Which of 10 crystals of three elements has a maximum zone-centre phonon frequency without LO shift of 598.2 cm⁻¹, within 20.0 cm⁻¹? I calculated the maximum zone-centre phonon frequency without LO shift for one candidate at a time, using r2SCAN in the unnamed plane-wave code. The volume per atom for each candidate, from earlier calculations:

| candidate | volume per atom (Å³) |
|---|---|
| CoPdO2 (R-3m) | 10.2 |
| HfSiSe (P4/nmm) | 18.1 |
| AlIn3Sb4 (P3m1) | 33.7 |
| TaInO4 (P2/c) | 12.1 |
| MgZnO2 (C2/m) | 9.5 |
| MgSiSe3 (R-3) | 21.3 |
| TiAl2Cu (P-6m2) | 14.8 |
| RbTaO3 (cubic perovskite) | 13.1 |
| Zn3CdS4 (P-43m) | 20.9 |
| ZrWN (P3m1) | 13.9 |

For crystals of three elements, earlier results show a lower maximum zone-centre phonon frequency without LO shift mostly in those with a larger volume per atom. The search follows this.

I started with TiAl2Cu. Its maximum zone-centre phonon frequency without LO shift comes out as 342.8 cm⁻¹. Too low. I moved to a smaller volume per atom with MgZnO2 (9.5 Å³), which gives 592.6 cm⁻¹. So this crystal is the one that was wanted, and no further candidates need to be checked.